The aim was to find, among 13 crystals that contain titanium, a crystal whose band gap equals 4.33 eV to within 0.20 eV. Each candidate was calculated in turn using r2SCAN in Quantum ESPRESSO. Structural relaxation had been performed separately, using PBE, before the properties were calculated.

The candidates and their known mean atomic masses are listed in the table below.

| candidate | mean atomic mass (u) |
|---|---|
| BaSrZrTiO6 (Pmm2) | 46.0 |
| TiAlCoIr (Pmmm) | 81.5 |
| Ba2HfTiO6 (P4mm) | 59.7 |
| ZrHfTi2Si4 (Pm) | 59.7 |
| BaSrHfTiO6 (F-43m) | 54.7 |
| TiNb3Ru4 (P4/mmm) | 91.4 |
| Ba4ZrHf2TiO12 (I4mm) | 61.9 |
| Sr2ZrTiO6 (Fm-3m) | 41.0 |
| ZrTiO4 (I4_1/amd) | 33.8 |
| TiWO4 (Cmmm) | 49.3 |
| TiSiO4 (P-6m2) | 23.3 |
| ZrTiSi2 (Pmm2) | 48.8 |
| TiMo (R-3m) | 71.9 |

Among crystals that contain titanium, earlier results show that a higher mean atomic mass generally goes with a smaller band gap. This trend guided the choice of candidates.

For the first candidate, ZrTiO4, the calculation gave 3.94 eV. The result lies below the target. The next candidate, TiSiO4, has a lower mean atomic mass (23.3 u) and gave 4.43 eV. This crystal thus satisfies the target of 4.33 eV and concludes the search.